For AlInAsP (Pmm2), the minimum direct gap should reach 1.093 eV, within 0.007 eV. The strain along [100] under uniaxial stress needed is found with PBEsol in GPAW. The choice is limited to -2, -1, 0, +1 and +2 %, since runs are possible only there.

The first run, at +1 %, gives 1.078 eV. The result lies below the target, and one run cannot tell which way to move. Trying +2 % gives 1.096 eV. The result is within the tolerance, and no further run is needed.